We seek the biaxial strain in the (001) plane at which Y2CdS4 (spinel) has an in-plane stress of 1.1 GPa, to within 0.2 GPa. The answer comes from PBEsol calculations run in VASP. Calculations are available only at -3, -1.5, +1.5 and +3 %.

The first setting tried is +3 %. It gives 2.1 GPa. The value so far is too high. It is known that more stretching needs more tensile stress. The next run therefore uses -1.5 %, which gives -1.1 GPa. The last two runs define a straight line that meets the target at roughly +1.6 %. The setting +1.5 % lies closest to this. It gives 1.1 GPa. This lies within the tolerance of the target, and the search ends.

Table 1 gathers the runs described in this section. Each row corresponds to one run, in the order performed.

| strain (%) | in-plane stress (GPa) |
|---|---|
| 3 | 2.1 |
| -1.5 | -1.1 |
| 1.5 | 1.1 |